Which of 12 crystals that contain silicon comes to a bulk modulus of 254.5 GPa, within 8.0 GPa, is found by calculating the candidates one after another with PBEsol in VASP. The table below gives the volume per atom for each candidate, taken from earlier calculations.

```
candidate	volume per atom (Å³)
Co2IrSi3 (P4/mmm)	11.3
ZrSi2 (Cmcm)	16.3
SiGeSb2O (Cc)	23.7
CaSi (Cmcm)	23.1
Zr2SiGeO8 (I-4m2)	11.3
NiSi (CsCl type)	11.0
TaNi2Si2 (I4/mmm)	12.6
ZrSi2GeO8 (C2/m)	9.4
Mg3Si2GeN6 (P31m)	11.2
NiPdSi2 (P4mm)	12.7
SiGe3Sn2 (P3m1)	26.2
LiAlSi (half-Heusler)	17.1
```

In earlier results for crystals that contain silicon, the volume per atom and the bulk modulus have mostly moved in opposite directions, so that a larger volume per atom meant a lower bulk modulus. The search follows this trend. Starting with Zr2SiGeO8, we find a bulk modulus of 212.3 GPa. Too low, so we move to a smaller volume per atom. The choice is ZrSi2GeO8, whose volume per atom is 9.4 Å³, and its result is 253.3 GPa. The value now falls within the accepted range around the target, so this is the crystal the search was after.